# Searching crystals that contain nitrogen for a target effective hole mass

This section describes a search over 12 crystals that contain nitrogen. The target is an effective hole mass of 0.650 mₑ, with a tolerance of 0.040 mₑ, and each effective hole mass is computed with r2SCAN in VASP 6.6.1, one candidate at a time.

The table below gives the band gap for each candidate, taken from earlier calculations.

| candidate | band gap (eV) |
|---|---|
| Sc3Al3GaIn4BN12 (P3) | 1.67 |
| Zn2P3C2N (Cc) | 1.16 |
| Y3GaN4 (Pm) | 1.49 |
| GaIn4B3N8 (P3m1) | 0.40 |
| CuTeCN (P6_3mc) | 1.55 |
| YScGa4N6 (Cm) | 3.09 |
| Ca3SbN (Pm-3m) | 0.72 |
| Ge2PN3 (P2_1) | 1.11 |
| BiCN2F (Cmcm) | 1.79 |
| Zn3WN4 (Pmn2_1) | 2.99 |
| SrSn6N8 (Imm2) | 1.94 |
| Y5Al3N8 (C2/m) | 1.42 |

Earlier results for crystals that contain nitrogen show that those with a larger band gap mostly also have a larger effective hole mass. We used this to guide the choice of candidates. We start with Ca3SbN, which gives 0.210 mₑ. Since the value is too low, the next choice is Y3GaN4, with a larger band gap of 1.49 eV. Its result is 0.662 mₑ. This is within the tolerance of the target value, so this crystal is the one we wanted and no further candidates need to be checked.